**Volume per atom of VBi2AsO8 (I-4) as a function of biaxial strain in the (110) plane**

At which biaxial strain in the (110) plane does the volume per atom of VBi2AsO8 (I-4) come to 13.35 Å³, within 0.02 Å³? The question is addressed by calculations with PET-OMat-S, carried out in UPET. Runs can be carried out at -0.8, 0, +0.8 and +1.6 %, and at no other settings.

The search begins at 0 %, where the result is 13.12 Å³. It is known that stretching a crystal usually gives it more volume. With the current value too low, the search therefore continues at +1.6 %, where the result is 13.36 Å³.

The result is close enough to the target value of 13.35 Å³, so the search ends after two runs. An interpolation between the calculated points places exactly 13.35 Å³ at about +1.533 %.